**How a crystal with a target change in volume per atom is picked out from point defects in crystals that contain selenium**

Among 13 point defects in crystals that contain selenium, the one with a change in volume per atom of −1.097 % is to be found, to within 0.200 %. The candidates are calculated one at a time in GPAW with PBE+D3(BJ). Before the search is started, the known values of distance to the site's neighbours for the candidates are listed, taken from earlier calculations.

| candidate | crystal structure | defect | mean distance to neighbours (Å) |
|---|---|---|---|
| WSe2 | Pmn2_1 | 12.5% Sb | 2.8054 |
| Ga4TeSeS2 | P3m1 | Sn-doped, cell of 32 atoms | 2.5683 |
| W3MoSeS7 | P3m1 | Br-doped, cell of 48 atoms | 2.6364 |
| W2Se3S | Pmn2_1 | 8.33% Sb | 2.7465 |
| WMo3Se2S6 | P3m1 | 25% N | 2.0470 |
| Hf3TeSe3S2 | P3m1 | Sb-doped, cell of 36 atoms | 2.8795 |
| TaWSe2S2 | P3m1 | Cr-doped, cell of 24 atoms | 2.4285 |
| Ga2TeSe | R3m | Bi-doped, −1% biaxial strain in the (0001) plane, cell of 28 atoms | 2.6906 |
| GaSe | P-6m2 | Hg-doped, +1% biaxial strain in the (0001) plane, cell of 32 atoms | 2.6288 |
| GaInSeS | P-6m2 | Mg-doped, cell of 32 atoms | 2.5852 |
| Sn4Se7S | Pm | P-doped, cell of 24 atoms | 2.6206 |
| PtSnSe2S2 | Pm | P-doped, cell of 24 atoms | 2.5166 |
| GaInTeSe | P3m1 | I-doped, cell of 32 atoms | 2.8497 |

For point defects in crystals that contain selenium, the distance to the site's neighbours and the change in volume per atom have mostly risen together in earlier results: a larger distance to the site's neighbours went with a larger change in volume per atom. The next candidate is chosen on this basis. A value of 0.076 % is obtained for Br-doped W3MoSeS7, the first candidate. The value is too high. The next candidate is therefore P-doped PtSnSe2S2, whose distance to the site's neighbours of 2.5166 Å is smaller, and −3.512 % is found for it. A linear estimate from the last two results gives a distance to the site's neighbours of about 2.5972 Å for the target. Among those left, Mg-doped GaInSeS is nearest with 2.5852 Å. It gives −1.320 %. A larger distance to the site's neighbours should bring the value up, so P-doped Sn4Se7S is chosen, with 2.6206 Å. Its result is −3.355 %. With P-doped Sn4Se7S, the search has moved away from the target, contrary to the rule of thumb. Distance to the site's neighbours is thus only a rough guide, and further candidates are tried. A larger distance to the site's neighbours should bring the value up, so Hg-doped GaSe is chosen, with 2.6288 Å. Its result is −1.139 %. The crystal that was sought has thus been found.